## Maximum instantaneous d-shell moment among crystals of the CsCl type

Which of 10 crystals of the CsCl type has a maximum instantaneous d-shell moment of 1.395 μB, within 0.040 μB? Candidates are calculated one after another with PBEsol+DMFT in w2dynamics. The geometries used here come from an earlier relaxation with r2SCAN. The calculations assume a paramagnet at 600 K. Known values of the maximum lasting d-shell moment from earlier calculations are collected for all candidates here.

| candidate | max. lasting moment of a d shell (μB) |
|---|---|
| VRu | 0.451 |
| GaRh | 0.053 |
| TaPd | 0.030 |
| MnAl | 2.459 |
| AlRh | 0.030 |
| TiIr | 0.176 |
| WMo | 0.035 |
| TiTa | 0.286 |
| NiSn | 0.041 |
| RuSi | 0.000 |

For crystals of the CsCl type, earlier results show that the maximum instantaneous d-shell moment is mostly larger where the maximum lasting d-shell moment is larger. This rule guides which candidate comes next. TiTa comes first. Its maximum instantaneous d-shell moment is 1.643 μB. Too high a value calls for a smaller maximum lasting d-shell moment. The candidate RuSi, with 0.000 μB, is calculated next and gives 1.400 μB. This crystal matches the target of 1.395 μB and is the one that was looked for. The search ends after two runs.